At which strain along [100] under uniaxial stress does the density of Si3Ge3Sn2 (Cm) come to 4.490 g/cm³, within 0.004 g/cm³? This was determined from MACE-MPA-0 calculations in MACE. Apart from -2, -1, 0, +1 and +2 %, no settings are accessible to the runs.

At -2 %, a value of 4.571 g/cm³ is obtained. The value so far is too high. Since stretching a crystal usually lowers its density, the next run uses 0 %, which gives 4.530 g/cm³.

A linear estimate from the last two runs puts the target at about +2.0 %. The closest setting available, +2 %, was used and gives 4.487 g/cm³. The target of 4.490 g/cm³ is thus met within tolerance, and the search stops here.